**A search of films that contain scandium for a prescribed band gap**

Calculations with PBEsol in VASP are used to find, among 9 films that contain scandium, one with a band gap of 0.97 eV within 0.10 eV. Each calculation treats a single candidate.

From earlier calculations, the mean nearest-neighbour distance of the candidates is as follows.

```
candidate       crystal structure                     film  mean nearest-neighbour distance (Å)
CaSc2ZrO6(010)             P2_1/c                    7.7 Å                                 2.02
ScPd3(111)             Cu3Au type                    6.8 Å                                 2.75
ScAlO3(001)                  Pnma                    7.4 Å                                 1.91
YScSb2(001)                     –  12 Å, Sc at the surface                                 2.95
Sc2GaN3(110)               I4/mmm                    6.6 Å                                 2.12
ScTaO4(010)                   P-1                   15.3 Å                                 1.97
Sc2S3(010)                   C2/m                   16.4 Å                                 2.50
ScNi2Sb(110)              Heusler                    4.4 Å                                 2.53
ScB2(11-20)                     –   8 Å, Sc at the surface                                 1.96
```

Within films that contain scandium, those with a larger mean nearest-neighbour distance have in earlier results mostly shown a smaller band gap. The next candidate is chosen with this in mind. Starting with ScAlO3(001), one obtains 3.72 eV. The value lies above the target. Choosing a larger mean nearest-neighbour distance, the next candidate is ScNi2Sb(110) at 2.53 Å, giving 0.00 eV. The value lies below the target. Choosing a smaller mean nearest-neighbour distance, the next candidate is Sc2S3(010) at 2.50 Å, giving 1.00 eV. This crystal is therefore the one sought, and the search ends.